## Finding a chosen band gap among crystals of space group Immm that contain oxygen

Which of 9 crystals of space group Immm that contain oxygen has a band gap of 1.455 eV, within 0.100 eV? The band gap is calculated for one candidate at a time. The calculations use LDA in GPAW.

The volume per atom of every candidate is known from earlier calculations. Here they are.

| candidate | volume per atom (Å³) |
|---|---|
| ZrTiGe2O8 | 10.3 |
| TiGeO4 | 11.1 |
| ZrTiSi2O8 | 9.5 |
| Si2GeSnO8 | 9.1 |
| Sr2CuO3 | 13.8 |
| Ca2CuO3 | 11.8 |
| Ba2CuO3 | 16.2 |
| Hf3TiO8 | 11.7 |
| ZrHf2TiO8 | 11.7 |

For crystals of space group Immm that contain oxygen, earlier results link two properties. When the volume per atom is larger, the band gap is mostly smaller. The search follows this trend.

Ba2CuO3 is calculated first. The result is 0.000 eV.

Too low. The next candidate needs a smaller volume per atom. That is Ca2CuO3, at 11.8 Å³. Its result is 0.000 eV.

The result is below the target. A crystal with a smaller volume per atom is needed. Si2GeSnO8 has a volume per atom of 9.1 Å³, and it gives 2.732 eV.

A linear estimate from the last two results gives a volume per atom of about 10.4 Å³. ZrTiGe2O8 is nearest among those left. Its volume per atom is 10.3 Å³, and it gives 1.419 eV.

That is close enough to 1.455 eV. So this crystal is the answer. It took four runs.